Among 9 crystals that contain potassium, the search looks for one with a formation energy of -0.65 eV/atom, within 0.09 eV/atom. Each candidate is calculated separately with PBEsol in ABINIT.

For each candidate, the mean nearest-neighbour distance is already known from earlier calculations:

| candidate | mean nearest-neighbour distance (Å) |
|---|---|
| K2TaNbO6 (Amm2) | 2.1099 |
| KNbS3 (R3m) | 2.4998 |
| KSrTi2O6 (P4/mmm) | 2.1071 |
| KAsS2 (R-3m) | 2.7235 |
| RbKCrF6 (F-43m) | 2.0836 |
| RbK2AuO (P4/mmm) | 2.8401 |
| K2TaNbO6 (Fm-3m) | 2.1543 |
| KMgF3 (cubic perovskite) | 2.1637 |
| KSnF3 (cubic perovskite) | 2.5185 |

The choice of candidate follows a trend from earlier results for crystals that contain potassium: where the mean nearest-neighbour distance is larger, the formation energy is mostly higher as well. For KSnF3, the first candidate, the result is -2.38 eV/atom. To raise the result, the search moves to a larger mean nearest-neighbour distance, choosing RbK2AuO (2.8401 Å). Its result is -0.66 eV/atom. With this value inside the tolerance, the crystal is the one sought, and the workflow finishes after two runs.